The aim is to find the biaxial strain in the (001) plane at which the density of AuPdSn8 (C222) reaches 8.739 g/cm³, to within 0.010 g/cm³. The density is calculated with PBEsol in GPAW 26.7.0. Calculations are available only at the following settings: -2.25, -1.5, -0.75 and 0 %.

The first run, at 0 %, gives 8.649 g/cm³.

It is known that stretching a crystal usually lowers its density. With the current value too low, the next run therefore uses -0.75 % and returns 8.732 g/cm³.

This is within the tolerance, and the search ends after two runs.